## Search over biaxial strain in the (0001) plane for a chosen mean nearest-neighbour distance of LiTaO3 (R3c)

For LiTaO3 (R3c), the biaxial strain in the (0001) plane is varied until the mean nearest-neighbour distance reaches 1.9430 Å within 0.0020 Å. Each run is a SevenNet-l3i5+D3(BJ) calculation in SevenNet. Results are available for -1.2, 0, +1.2 and +2.4 %, and nowhere in between.

At 0 %, the starting run gives 1.9488 Å. The value so far is too high. Since stretching a crystal usually moves its atoms apart, the next run uses -1.2 %, which gives 1.9398 Å. Neither -1.2 % nor 0 % gives a result within the tolerance, even though these neighbouring settings enclose the target of 1.9430 Å. The better of the two is -1.2 %, at 1.9398 Å. A linear estimate between them puts the target at about -0.8 %.